Among 8 crystals of four elements, we seek a Young's modulus of 260.97 GPa, allowing a deviation of 9.00 GPa. Calculations with PET-OMat-S in UPET 0.3.1 proceed one candidate at a time. The table below lists the volume per atom for every candidate, taken from earlier calculations.

```
candidate   structure  volume per atom (Å³)
Hg5TeSe2S2       C222                 30.39
CaZnNiP2        I-4m2                 15.91
TiVCo4Sn2      P4/nmm                 13.85
Si8GeSnC2          Cm                 17.69
Mg4SiGeO8        P3m1                 11.09
TaCo4Ir2W        Amm2                 12.99
NbWSi2Ge2        Amm2                 15.09
Nb3Mo3CN5        P4mm                 10.58
```

The choice of the next candidate follows a trend seen in earlier results for crystals of four elements: a larger volume per atom mostly comes with a lower Young's modulus.

1. The search starts with TiVCo4Sn2. Its Young's modulus is 208.49 GPa.
2. Since the result falls short of the target, the next candidate has a smaller volume per atom. We take Mg4SiGeO8 (11.09 Å³) and find 146.00 GPa.
3. Here Mg4SiGeO8 departs from the expected trend and moves away from the target, so more than the volume per atom matters. The search continues. We are below the target and move to Nb3Mo3CN5, whose volume per atom of 10.58 Å³ is smaller. This gives 266.39 GPa.

Here the result agrees with the target of 260.97 GPa, which identifies this crystal as the one sought.